Matching a specified maximum zone-centre phonon frequency without LO shift among crystals of four elements

The question is which of 11 crystals of four elements has a maximum zone-centre phonon frequency without LO shift equal to 371 cm⁻¹ to within 20 cm⁻¹. Candidates are calculated one after another with SevenNet-l3i5+D3(BJ), using SevenNet 0.13.0. Values of bulk modulus for all candidates are available from earlier calculations and are given in the table.

```
candidate    structure  bulk modulus (GPa)
Hf2SiSnO8        I-4m2                 202
Ga3In3Se4S2         Cm                  29
LaMg2TaO6         C2/m                 125
MgZn3CdO5          R3m                 127
NaSn2BiO6       P4/mmm                 153
ScAlCu2O4         C2/m                 156
ZnAl2SnO6        P-3m1                 106
LaAgTeO           P3m1                  60
GaIn4BN6            P3                 148
ScZn3GaO6          R3m                 151
LaScTa2O8           P2                 135
```

For crystals of four elements, earlier results indicate that bulk modulus and maximum zone-centre phonon frequency without LO shift mostly rise together: a higher bulk modulus goes with a higher maximum zone-centre phonon frequency without LO shift. This relation is used to select candidates.

For Hf2SiSnO8, the first crystal calculated, the maximum zone-centre phonon frequency without LO shift comes out as 930 cm⁻¹. The value is too high. ZnAl2SnO6, with its lower bulk modulus of 106 GPa, is calculated next and yields 878 cm⁻¹. To lower the result, Ga3In3Se4S2 is chosen, whose bulk modulus is lower (29 GPa). Its value is 289 cm⁻¹. A straight line through the last two results puts the target at a bulk modulus of about 40 GPa. Of the remaining candidates, LaAgTeO (60 GPa) comes nearest. It gives 334 cm⁻¹. The search ends here without a candidate. According to the rule that guided it and the values computed so far, the wanted crystal would have a bulk modulus from 60 GPa to 106 GPa, and none of the candidates not yet computed lies in that interval. Of the crystals computed, LaAgTeO came closest, at 334 cm⁻¹.